Searching cerium-doped crystals for a wanted substitution energy

We look for a substitution energy of 1.45 eV, within 0.20 eV, among 12 cerium-doped crystals. The substitution energy is calculated with PET-OMat-S in UPET, one candidate at a time.

We already know the distance to the site's neighbours of each candidate from earlier calculations:

```
candidate  crystal structure                      defect  mean distance to neighbours (Å)
LaAuPb                P6_3mc  Ce-doped, cell of 24 atoms                             3.53
La2O3                  P-3m1  Ce-doped, cell of 30 atoms                             2.47
HfSi5N8                   Pm  Ce-doped, cell of 42 atoms                             2.16
HfO2                  P2_1/c  Ce-doped, cell of 24 atoms                             2.28
Al2O3                   C2/m  Ce-doped, cell of 30 atoms                             2.16
Si2GeN4                   Pm  Ce-doped, cell of 42 atoms                             2.17
ScInO3                   R3c  Ce-doped, cell of 40 atoms                             2.28
In2O3                   R-3c  Ce-doped, cell of 30 atoms                             2.33
Si3N4                   P31c  Ce-doped, cell of 28 atoms                             2.16
Al3InO6                   R3  Ce-doped, cell of 40 atoms                             2.25
LaAgO2                  R-3m  Ce-doped, cell of 28 atoms                             2.31
SiGeSnN4              P2_1/m  Ce-doped, cell of 28 atoms                             2.19
```

We can lean on earlier results for cerium-doped crystals. In those, crystals with a larger distance to the site's neighbours mostly had a lower substitution energy. The choice follows this trend. First candidate: Ce-doped Al2O3. Its substitution energy is 1.71 eV. That is too high. So next we pick a crystal with a larger distance to the site's neighbours: Ce-doped SiGeSnN4, at 2.19 Å. It gives -2.64 eV. This is too low, so we go to a crystal with a smaller distance to the site's neighbours. That is Ce-doped Si2GeN4, with 2.17 Å. Its result is 1.56 eV. The search is over after three runs: this crystal is the one we were looking for.